**Screening crystals of space group Cm for a target band gap**

Which of 16 crystals of space group Cm has a band gap of 2.94 eV, to within 0.10 eV? Each candidate is calculated in turn with PBE in GPAW 26.7.0. Before these calculations, the structures had been relaxed using PBEsol. The candidates are listed below with their mean atomic mass, which is already known.

| candidate | mean atomic mass (u) |
|---|---|
| BaSrTi2O6 | 41.7 |
| LiLu4CuAg2S8 | 77.7 |
| Rb2Cu2Br3Cl3 | 64.4 |
| AlGa5As2P4 | 54.1 |
| Si3SnC4 | 31.4 |
| Al2GaInS6 | 43.1 |
| Ga3InSbAs3 | 83.8 |
| Ga6AsP5 | 54.0 |
| GaAlN2 | 31.2 |
| LuAlGa2O6 | 43.7 |
| Ti4Nb4C5 | 47.9 |
| Al2GaInSb4 | 90.7 |
| Al3In3As2P4 | 58.3 |
| HgPb5Te5S | 158.9 |
| Mg5HgTe3Se2S | 74.6 |
| Mg4GeSnSe4O4 | 47.7 |

In earlier results for crystals of space group Cm, those with a higher mean atomic mass have mostly had a smaller band gap. This trend, which holds for crystals of space group Cm, is used to guide the choice.

The first calculation, for Mg5HgTe3Se2S, gives a band gap of 1.44 eV.

This is too low, so a crystal with a lower mean atomic mass is tried next: GaAlN2, whose mean atomic mass is 31.2 u. It gives 2.98 eV.

This is the crystal being sought, so the search ends here.